This memo describes a search for the share of Se replaced by S at which K2Se (antifluorite) has a Debye temperature of 225.47 K, with a tolerance of 2.00 K. The calculations use r2SCAN in VASP. Calculations are available only at the following settings: 0, 25, 50, 75 and 100 %.

A first calculation at 0 % yields 191.90 K. With the first run at the limit of the range giving too low a value, the remaining settings all lie on one side of it. Of these, 50 % is taken next. The result is 212.27 K. A straight line through the last two runs reaches the target at about 82 %. The nearest available setting is 75 %, which gives 225.42 K. The result is close enough to the target, and the search stops after three runs.